Among 11 crystals that contain strontium, you look for an effective electron mass of 0.35 mₑ, with a tolerance of 0.01 mₑ. The calculations run one by one in SIESTA 5.4.2 with optB88-vdW. All calculations use geometries relaxed beforehand with PBEsol. Previous calculations supply the band gap of all candidates, listed below.

\begin{tabular}{lrr}
\hline
candidate & structure & band gap (eV) \\
\hline
Sr2In2O5 & Ima2 & 1.13 \\
Ba2SrF6 & P-3m1 & 6.68 \\
Sr2ZrPbO6 & Fm-3m & 2.63 \\
BaSrHfTiO6 & P4/mmm & 2.42 \\
SrSi2 & Pnma & 0.52 \\
BaSrZrTiO6 & Pmmm & 2.31 \\
Sr2ZrHfO6 & I4/m & 3.91 \\
BaSr2Hf3O9 & P4/mmm & 3.67 \\
BaSr2Sn3O9 & P4/mmm & 0.89 \\
BaSrZr2O6 & Amm2 & 3.26 \\
Sr2ZrSnO6 & I4/m & 4.01 \\
\hline
\end{tabular}

We pick candidates with a simple rule that holds for crystals that contain strontium: a larger band gap usually comes with a larger effective electron mass.

The search begins with Ba2SrF6. The calculation yields an effective electron mass of 0.48 mₑ. The result lies above the target. You move to a smaller band gap and pick Sr2ZrSnO6 (4.01 eV), which yields 0.50 mₑ. The result for Sr2ZrSnO6 moves away from the target, against the rule of thumb, so the band gap is not all that counts. The search continues. Since the value exceeds the target, BaSrZrTiO6 comes next, with a smaller band gap of 2.31 eV. It gives 0.59 mₑ. BaSrZrTiO6 goes against the rule of thumb and takes the value further from the target. Clearly the band gap alone does not decide, and you carry on. To bring the value down, you take SrSi2, with a smaller band gap (0.52 eV), and obtain 0.35 mₑ. That matches the target of 0.35 mₑ, and the search ends after four runs.